Which biaxial strain in the (0001) plane brings the elastic constant C12 of ScAlN2 (R-3m) to 161.2 GPa, within 2.0 GPa, can be answered with PBEsol calculations in Quantum ESPRESSO 7.5, and that is what was done here. Keep in mind that the available settings are limited to -2.4, -1.6, -0.8 and 0 %.

At 0 %, the first result is 125.5 GPa. The first run used the setting at the very end of the range, and its result was too low, so the search continued with the settings on the only side left, beginning with −0.8 %. It gave 136.7 GPa.

From a straight line through the last two runs, the target should be met at around −2.55 %. The closest setting is −2.4 %, and it gives 160.7 GPa. That falls within the tolerance, so no further runs are needed.